**Adjustment of biaxial strain in the (110) plane to reach a set mean nearest-neighbour distance for MoSiGe (I4mm)**

For MoSiGe (I4mm), the biaxial strain in the (110) plane giving a mean nearest-neighbour distance of 2.5942 Å, to within 0.0030 Å, was sought through a series of calculations with PBEsol in VASP. The runs were restricted to the following settings: -2.4, -1.2, 0, +1.2 and +2.4 %.

Starting at +2.4 %, the calculation returned 2.6254 Å. 0 % was tried next and gave 2.6169 Å. It had been chosen because the value was too high and because stretching a crystal usually moves its atoms apart. The direction was right but the step too short, and a run further on, at -1.2 %, followed, giving 2.5921 Å. This met the tolerance, and the search stopped after three runs. Interpolated between the runs, 2.5942 Å itself would have been obtained at about -1.10 %.

A record of all runs, kept in the order in which they were made, follows.

<table>
<tr><th>strain (%)</th><th>mean nearest-neighbour distance (Å)</th></tr>
<tr><td>2.4</td><td>2.6254</td></tr>
<tr><td>0</td><td>2.6169</td></tr>
<tr><td>-1.2</td><td>2.5921</td></tr>
</table>